Among 10 films with (100) faces that contain oxygen, one with an electron affinity of 3.39 eV is wanted. Results within 0.10 eV count as a match. The electron affinity comes from HSE06@PBE calculations in GPAW, done for one candidate after another. Before these calculations, all structures were relaxed with PBE.

The table below lists the band gap of each candidate. These values come from earlier calculations.

| candidate | crystal structure | film | band gap (eV) |
|---|---|---|---|
| LiGeBO4(100) | I-4 | 6.8 Å | 5.07 |
| ZnSnO3(100) | C2/m | 6.3 Å | 2.21 |
| Al2O3(100) | – | 12 Å, Al at the surface | 6.05 |
| CsLiTeO4(100) | I-4 | 9.1 Å | 4.48 |
| AlGaO3(100) | C2/m | 10.4 Å | 4.13 |
| ZrSiO4(100) | I-4m2 | 7.5 Å | 4.85 |
| Na4ZrCO6(100) | C2 | 9.3 Å | 4.35 |
| HfO2(100) | Pca2_1 | 7.9 Å | 5.87 |
| HfSiO4(100) | I-4m2 | 7.5 Å | 4.90 |
| InHO2(100) | Pmn2_1 | 13.3 Å | 3.06 |

We use a trend to guide the search. For films with (100) faces that contain oxygen, earlier results link a larger band gap to a smaller electron affinity in most cases.

The first crystal to be calculated is InHO2(100). It gives 4.70 eV. The last result is above the target. So I looked for a larger band gap. AlGaO3(100) has a band gap of 4.13 eV and gives 3.99 eV. I drew a straight line through the last two results. It meets the target at a band gap of roughly 5.03 eV. LiGeBO4(100) is nearest to this, with 5.07 eV, and gives 3.41 eV. The result lies within the tolerance. This crystal is the answer, found after three runs.